Finding the biaxial strain in the (001) plane that brings IrWO5 (Amm2) to a chosen mean nearest-neighbour distance

At which biaxial strain in the (001) plane does the mean nearest-neighbour distance of IrWO5 (Amm2) reach 1.901 Å, within 0.002 Å? Calculations with PBE in VASP answer this. Only the settings -0.8, 0, +0.8 and +1.6 % are available for calculation.

At -0.8 %, the calculation returns 1.897 Å. The current value is too low. It is known that stretching a crystal usually moves its atoms apart, so the search shifts to 0 % and finds 1.907 Å. No setting meets the target. The neighbours -0.8 % and 0 % bracket 1.901 Å, but both miss it by more than the tolerance allows. Of the two, -0.8 % comes closest with 1.897 Å, and a straight line between them crosses the target near -0.48 %.